Aim: among 11 crystals that contain cadmium, find one with a band gap of 2.2 eV, within 0.2 eV. Candidates are calculated one by one with HSE06 in VASP 6.6.1. Structures: relaxed with PBE before these calculations. The mean atomic mass is already known for each candidate:

| candidate | mean atomic mass (u) |
|---|---|
| Li4ZnCd3As4 (P-43m) | 60.8 |
| CdPbSe2 (R-3m) | 119.4 |
| Li6CdCl8 (Fm-3m) | 29.2 |
| MgZnCd6Se5S3 (Cm) | 78.4 |
| Ca2MgCdF8 (Pmm2) | 30.7 |
| Mg6Zn3CdO10 (Pm) | 30.7 |
| ZnCdSn2Sb4 (Aem2) | 112.8 |
| MgCdPCl (Pmm2) | 50.8 |
| MgZn2CdO4 (Amm2) | 41.4 |
| Mg4CdO5 (R-3m) | 29.0 |
| Zn4CdTe2S3 (R3m) | 72.5 |

Earlier results for crystals that contain cadmium show that a higher mean atomic mass mostly goes with a smaller band gap. This guides the choice of the next candidate.

First run on Li6CdCl8: 5.7 eV.

Since the value is above the target, MgZnCd6Se5S3 follows, with its higher mean atomic mass of 78.4 u. It gives 1.8 eV.

The last two results, joined by a straight line, place the target near a mean atomic mass of 73.4 u. Of the remaining candidates, Zn4CdTe2S3 (72.5 u) is closest. Result 1.3 eV.

Contrary to the expected trend, Zn4CdTe2S3 ends up further from the target. The mean atomic mass does not account for everything. A lower mean atomic mass should raise the result. Candidate Li4ZnCd3As4 (60.8 u) gives 0.8 eV.

The value for Li4ZnCd3As4 went the wrong way. The mean atomic mass is evidently not the only factor. Being below the target, this result points to a crystal with a lower mean atomic mass. MgZn2CdO4, whose mean atomic mass is 41.4 u, gives 2.2 eV.

This crystal meets the target within tolerance, found after five runs. End of search.